### Screening crystals of space group R-3 that contain oxygen for a specified longitudinal speed of sound

Calculations with PBE in the unnamed code were used to find, among 13 crystals of space group R-3 that contain oxygen, one whose longitudinal speed of sound is 4.72 km/s, within 0.20 km/s. One candidate was calculated at a time. The mean atomic mass is already known for every candidate and is listed below:

\begin{tabular}{lr}
\hline
candidate & mean atomic mass (u) \\
\hline
Al2O3 & 20 \\
TiNiO3 & 31 \\
MgSnO3 & 38 \\
MgSiO3 & 20 \\
NaTaO3 & 50 \\
La2FeBiO6 & 64 \\
Sc3GaO6 & 30 \\
Ga2O3 & 37 \\
GaIn3O6 & 51 \\
MgGeO3 & 29 \\
MgMnO3 & 25 \\
MnNiO3 & 32 \\
Li2TaNbO6 & 38 \\
\hline
\end{tabular}

The candidates were chosen with the help of earlier results for crystals of space group R-3 that contain oxygen, in which a higher mean atomic mass mostly goes together with a lower longitudinal speed of sound.

The first candidate taken was GaIn3O6, and its longitudinal speed of sound came out as 5.56 km/s. The result exceeded the target, and La2FeBiO6, whose mean atomic mass was 64 u, was chosen for its higher mean atomic mass. It gave 4.67 km/s. This lies within the tolerance, and the search was stopped after two runs, with this crystal as the result.